# Finding a crystal with a chosen density among crystals that contain oxygen

We look for a crystal among 15 crystals that contain oxygen whose density is 4.3 g/cm³, to within 0.2 g/cm³. Each candidate is calculated in turn with PBE, using VASP.

To guide the choice, the table below gives the known mean atomic mass of every candidate.

| candidate | mean atomic mass (u) |
|---|---|
| NdO (rock salt) | 80 |
| Li2SO (P6_3mc) | 15 |
| Hf2SnO6 (Immm) | 64 |
| Ba3CaSb2O (P4/mmm) | 102 |
| CaGeSn2O6 (P4/mmm) | 45 |
| La3Ti2N3O4 (Immm) | 52 |
| Zn6CdO7 (Imm2) | 44 |
| Li2Si2O5 (Ccc2) | 17 |
| NaLaTi2O6 (Cmmm) | 35 |
| NbAgWO6 (R3) | 53 |
| HfSiO4 (Pmmm) | 45 |
| Ba4SrO5 (I4/mmm) | 72 |
| Ba2TaMnO6 (P4/mmm) | 61 |
| HfGeN2O (Cm) | 59 |
| Sr2PtSO6 (I4/m) | 50 |

The choice of candidates is guided by earlier results for crystals that contain oxygen, in which a higher mean atomic mass mostly came with a higher density.

1. For HfSiO4, the first crystal calculated, the result is 7.1 g/cm³.
2. This is too high, so a crystal with a lower mean atomic mass is next: Li2SO, whose mean atomic mass is 15 u. It gives 2.0 g/cm³.
3. Following a straight line through the last two results, the target should lie near a mean atomic mass of 29 u. The closest remaining candidate, NaLaTi2O6 at 35 u, gives 4.9 g/cm³.
4. The result lies above the target. We therefore move to a lower mean atomic mass and calculate Li2Si2O5 (17 u), which yields 2.4 g/cm³.

According to the search rule and the results of the four runs made so far, the wanted mean atomic mass lies between 17 u and 35 u. None of the crystals not yet tried lies in that range. The search therefore ends without a match, the closest result being that of NaLaTi2O6 at 4.9 g/cm³.